We have 8 crystals of space group P3m1 and want one with an estimated Vickers hardness of 12.7 GPa, give or take 0.1 GPa. The estimated Vickers hardness is calculated with SevenNet-0, using SevenNet 0.13.0, for one crystal at a time.

The following table gives the bulk modulus for each candidate, as obtained in earlier calculations.

```
candidate   bulk modulus (GPa)
Al2GaAs3                 64.90
Al2Ga3InN6              175.07
Al2In4Sb5P               42.36
In3SbAs2                 39.20
AlGaInP3                 70.77
Ga3SbAs2                 46.83
In4As3P                  43.81
Al3SbAs2                 58.63
```

We can use what is known about crystals of space group P3m1. In earlier results, those with a higher bulk modulus mostly had a higher estimated Vickers hardness, and we choose the next candidate accordingly.

1. We begin with Al3SbAs2, which gives 3.7 GPa.
2. To bring the result up, we pick a crystal with a higher bulk modulus, namely Al2Ga3InN6 at 175.07 GPa. The calculation gives 12.7 GPa.

That is within the tolerance, so this crystal is the one we wanted.